Which biaxial strain in the (0001) plane brings the volume per atom of WS2 (P6_3/mmc) to 18.32 Å³, within 0.07 Å³? Calculations with PBE+D3(BJ) in VASP can answer this. Please keep in mind that only -1.5, 0, +1.5 and +3 % can be computed. Intermediate settings are not accessible.

At 0 %, the calculation gives 17.41 Å³. At this point the result is too low. It is known that stretching a crystal usually gives it more volume, so the search moves to +3 %. This gives 18.30 Å³. This meets the target within the tolerance. The search is complete after two runs.